Reaching a chosen in-plane stress in Ga2Pt (antifluorite) by adjusting the biaxial strain in the (110) plane

Using UPET at the PET-OMAD-S level, we search for the biaxial strain in the (110) plane that brings the in-plane stress of Ga2Pt (antifluorite) to -1.6 GPa within 0.3 GPa. The accessible settings are limited to -2, -1, +1 and +2 %.

Starting from +1 %, the result is 1.3 GPa. Because more stretching needs more tensile stress, a result that is too high points to -2 % as the next setting. This run gives -3.1 GPa.

A straight line through the last two runs reaches the target near -1.0 %. The nearest available setting, -1 %, gives -1.5 GPa. Since this matches the target of -1.6 GPa within the tolerance, no further runs are needed.